At which share of Cu replaced by Ni does the density of states near the Fermi level of CoCu4 (C2/m) come to 0.77 states/eV per atom, within 0.01 states/eV per atom? We answered this with PBEsol calculations in the unnamed plane-wave code. Only 0, 4.17, 8.33 and 12.5 % are available as settings for the runs.

We started at 0 %. This gives 0.70 states/eV per atom. The result of the first run was too low. That run used a setting at the end of the range, so only one side was left to search. With 4.17 %, the value was 0.73 states/eV per atom. The linear estimate is 9.7 %. The nearest setting we can use is 8.33 %. It gives 0.77 states/eV per atom. This lies within the tolerance, which ends the search after three runs.